**Finding the biaxial strain in the (001) plane that gives MgGa2O4 (spinel) its target mean nearest-neighbour distance**

Goal: find the biaxial strain in the (001) plane at which the mean nearest-neighbour distance of MgGa2O4 (spinel) reaches 2.0036 Å, within 0.0010 Å. We run SevenNet-0 calculations in SevenNet. The setup allows runs at -3, -2, -1 and 0 % and at no other settings.

We start at −1 % and get 1.9954 Å.

The current value is too low. Because stretching a crystal usually moves its atoms apart, the search continues with 0 % and gets 2.0029 Å. The value is close enough to 2.0036 Å, so the search closes after two runs.